**Ionisation energy of films with (11-20) faces: search for a set value**

Task: among 14 films with (11-20) faces, find one with an ionisation energy of 3.478 eV (tolerance 0.070 eV). Method: r2SCAN+D3(BJ)-ATM, in the unnamed code, one candidate per run.

The table lists the band gap of each candidate as obtained in earlier calculations.

| candidate | crystal structure | film | band gap (eV) |
|---|---|---|---|
| LiTaO3(11-20) | R3c | 10.4 Å | 4.015 |
| ZnAlPS(11-20) | R3m | 9.6 Å | 2.138 |
| KCaCO3F(11-20) | P-6m2 | 7.7 Å | 4.587 |
| Sc3AlN4(11-20) | R-3m | 4.6 Å | 0.250 |
| In4AsP3(11-20) | P3m1 | 8.4 Å | 1.755 |
| MgZnO2(11-20) | R-3m | 6.0 Å | 1.388 |
| Sc6TeO12(11-20) | R-3 | 9.2 Å | 3.803 |
| In4CdSb4S(11-20) | R3m | 4.5 Å | 1.461 |
| KBrO3(11-20) | R3m | 17.8 Å | 4.311 |
| KSrCO3F(11-20) | P-6m2 | 10.5 Å | 4.320 |
| Al3InBAs5(11-20) | R3m | 3.9 Å | 1.800 |
| LaAlO3(11-20) | R-3c | 10.7 Å | 4.259 |
| Ga2SbP(11-20) | R3m | 8.3 Å | 1.148 |
| Ga2SbAs(11-20) | P3m1 | 6.3 Å | 0.708 |

Earlier results for films with (11-20) faces show that those with a larger band gap mostly have a higher ionisation energy. This guides the choice among the candidates. For MgZnO2(11-20), the first candidate, the ionisation energy is 5.034 eV. The result exceeds the target. Next: Sc3AlN4(11-20), whose band gap is smaller (0.250 eV). Result: 3.442 eV. The target is 3.478 eV, and this crystal meets it. Total: two runs.